# Targeting a prescribed minimum direct gap of Ga4As3P (Amm2) via the biaxial strain in the (001) plane

We determine the biaxial strain in the (001) plane at which the minimum direct gap of Ga4As3P (Amm2) reaches 0.48 eV within 0.03 eV, using PBEsol calculations in the unnamed plane-wave code. Calculations are available only at the following settings: -3, -1.5, 0, +1.5 and +3 %.

The search starts at 0 %, giving 0.70 eV. The result is above the target. A single run does not indicate the direction, so -3 % is tested next, giving 0.80 eV. The change was in the wrong direction. Reversing to +1.5 % gives 0.48 eV. This lies within the tolerance, and the search ends.